The maximum zone-centre phonon frequency without LO shift of GaN (wurtzite) depends on the pressure. Runs with PBE in VASP are used to find where it comes to 676.4 cm⁻¹, within 3.0 cm⁻¹. Runs can only be done at 0, 3, 6 and 9 GPa. Nothing in between is available.

The first run, at 0 GPa, gives 653.5 cm⁻¹.

Run 1 was at an end of the available range. The value was too low. The search continues on the one remaining side. Setting 6 GPa gives 681.6 cm⁻¹.

The runs at 0 GPa and 6 GPa fall on either side of the target. A run at 3 GPa, between the two, yields 667.9 cm⁻¹.

The search ends without a setting inside the tolerance. 676.4 cm⁻¹ falls between the results for 3 GPa and 6 GPa. Closest: 6 GPa, with 681.6 cm⁻¹. Interpolating linearly between the two gives roughly 4.9 GPa.